Picking, from crystals that contain phosphorus, a crystal with a chosen cohesive energy

The task is to find, among 12 crystals that contain phosphorus, a crystal whose cohesive energy is 2.7 eV/atom within 0.1 eV/atom. Each candidate is computed in turn with Hartree-Fock in VASP. The crystal structures used here had previously been relaxed with r2SCAN. The table gives the known mean atomic mass of the candidates.

\begin{tabular}{lrr}
\hline
candidate & structure & mean atomic mass (u) \\
\hline
Al2In2As3P & Amm2 & 67.4 \\
NaPN2 & I-42d & 20.5 \\
B2AsP & Cm & 31.9 \\
MgP2O6 & C2/m & 20.2 \\
Cs2Ca2AsP & P4mm & 75.3 \\
Al3InP4 & Amm2 & 40.0 \\
AlInBP3 & Cm & 40.9 \\
InP & zinc blende & 72.9 \\
Na3P & ReO3 type & 25.0 \\
BaP & P-6m2 & 84.2 \\
CuPN2 & I-42d & 30.6 \\
GaP & wurtzite & 50.3 \\
\hline
\end{tabular}

For crystals that contain phosphorus, a higher mean atomic mass mostly goes with a lower cohesive energy, as earlier results show. We use this to choose. For Na3P, the first candidate, the result is 1.1 eV/atom. As the value falls short of the target, the next candidate should have a lower mean atomic mass. This is MgP2O6, at 20.2 u, which gives 3.1 eV/atom. Drawing a straight line through the last two points suggests a mean atomic mass of roughly 21.2 u. We take NaPN2, with 20.5 u, and obtain 2.3 eV/atom. After three runs, the search stops. Given the results and the guiding rule, the wanted crystal should have a mean atomic mass between 20.2 u and 20.5 u, yet no candidate still untried lies in that range. Of all the crystals computed, MgP2O6 came closest, with 3.1 eV/atom.